**V2O3 (R-3c): mean nearest-neighbour distance against shear strain between [0001] and [1-100]**

For V2O3 (R-3c), the shear strain between [0001] and [1-100] is adjusted until the calculated mean nearest-neighbour distance lies within 0.0008 Å of 1.9333 Å. All runs use PBEsol in VASP. Runs can be performed at 0, +1.5, +3 and +4.5 %, and at no other setting.

The search begins at 0 %, where the value obtained is 1.9487 Å.

An extreme setting was used first and gave a value above the target. The search is thus confined to the settings on the opposite side, of which +3 % is taken next. It yields 1.9389 Å.

Assuming a straight line through the last two results, the target lies near +4.7 %. The run is made at the closest available setting, +4.5 %, and gives 1.9337 Å.

The result lies within the tolerance, so the search ends here.